The question is which pressure gives BaSn2PbO6 (Pmm2) a lattice parameter c of 4.143 Å, with a tolerance of 0.006 Å. TPSS calculations in VASP 6.6.1 settle it. The choice is limited to 0, 4, 8 and 16 GPa, since calculations are possible at these settings and at no others.

A first run at 4 GPa yields 4.104 Å.

It is known that pressure usually shortens the lattice parameters. Because the current value is too low, the next run used 0 GPa and obtained 4.140 Å.

Since the result is within the tolerance, the search ends.